**C-axis lattice thermal conductivity at 300 K of Al2GaP3 (P3m1) as a function of strain along [0001] under uniaxial stress**

For Al2GaP3 (P3m1), we searched for the strain along [0001] under uniaxial stress at which the c-axis lattice thermal conductivity at 300 K equals 30.66 W/(m K) to within 0.20 W/(m K), using PBEsol as implemented in VASP 6.6.1. The setting can take only the values 0, +1, +2 and +3 %, and no other values were available for the calculations.

We started at +1 %, which gives 32.32 W/(m K). This lies above the target. To learn in which direction the value changes, a second run was made at +3 %, giving 29.19 W/(m K). A straight line through the last two runs reaches the target at about +2.1 %. The nearest available setting is +2 %, which gives 30.64 W/(m K). This is within the tolerance, so the search is complete.